Finding the biaxial strain in the (001) plane that gives YInN2 (P4/mmm) a target density

We look for the biaxial strain in the (001) plane that brings the density of YInN2 (P4/mmm) to 7.172 g/cm³, with a tolerance of 0.020 g/cm³. Each run uses r2SCAN in VASP. Only the settings -2, -1, 0, +1 and +2 % are available for runs.

Run one uses −1 % and returns 7.071 g/cm³.

So far the result is too low. We know that stretching a crystal usually lowers its density. This tells us which side to search, and the next run uses −2 %, which gives 7.163 g/cm³. The value is within the tolerance, and the search ends after two runs.